### Finding a crystal with a chosen net spin moment per atom among crystals of space group Fmmm

To find which of 8 crystals of space group Fmmm has a net spin moment per atom of 0.508 μB within 0.040 μB, candidates are calculated one at a time with WC in FLEUR. The crystal structures had been relaxed with PBEsol before these calculations. The following values of density of states near the Fermi level come from earlier calculations on the candidates.

```
candidate  DOS within 0.2 eV of the Fermi level (states/eV per atom)
FeNiB                                                          0.860
CoPtB                                                          0.975
CoPdB                                                          0.852
MnFe2                                                          1.165
MnHg2Pb2                                                       0.594
Co3Rh2                                                         1.569
MnHg2Sn2                                                       0.370
CoNiB                                                          0.872
```

Earlier results for crystals of space group Fmmm show that those with a higher density of states near the Fermi level mostly have a larger net spin moment per atom. This guides the choice of the next candidate. Starting with MnHg2Sn2, the net spin moment per atom comes out at 0.182 μB. Since the value is too low, the search turns to a higher density of states near the Fermi level, choosing MnHg2Pb2 (0.594 states/eV per atom). It gives 0.536 μB. This crystal is the one that was looked for, so the search ends after two runs.